### The biaxial strain in its plane at which BN (single layer) reaches the target minimum optical phonon frequency

This search looks for the biaxial strain in its plane at which the minimum optical phonon frequency of BN (single layer) equals 828.7 cm⁻¹, with a tolerance of 0.4 cm⁻¹. The calculations are done with LDA in CP2K. Results can be obtained at 0, +1, +2 and +3 %, but not at intermediate settings.

Starting at 0 %, the calculation returns 824.1 cm⁻¹.

A value too low at the extreme setting leaves settings on one side only. Of these, +2 % comes next. Its result is 831.4 cm⁻¹.

A linear estimate from the last two results puts the target near +1.3 %. The closest setting available, +1 %, gives 828.5 cm⁻¹.

The target was 828.7 cm⁻¹. This result is within the tolerance, so no further run is needed.

Below, the same runs appear in tabular form, earliest first.

| strain (%) | min. optical phonon at Γ (cm⁻¹) |
|---|---|
| 0 | 824.1 |
| 2 | 831.4 |
| 1 | 828.5 |